**Finding the biaxial strain in the (010) plane that gives BN (Fmm2) a target mean nearest-neighbour distance**

The aim of this search is to find the biaxial strain in the (010) plane at which the mean nearest-neighbour distance of BN (Fmm2) reaches 1.4652 Å, within 0.0010 Å. Each run is a rev-vdW-DF2 calculation in Quantum ESPRESSO 7.5. The set of settings for which runs can be carried out is fixed to -1, -0.5, 0, +0.5 and +1 %.

A first run is made at 0 %. It gives 1.4501 Å. Because stretching a crystal usually moves its atoms apart, and the value so far is too low, the workflow moves to +1 %. This run gives 1.4646 Å. With this result inside the tolerance, the workflow stops, having used two runs in total.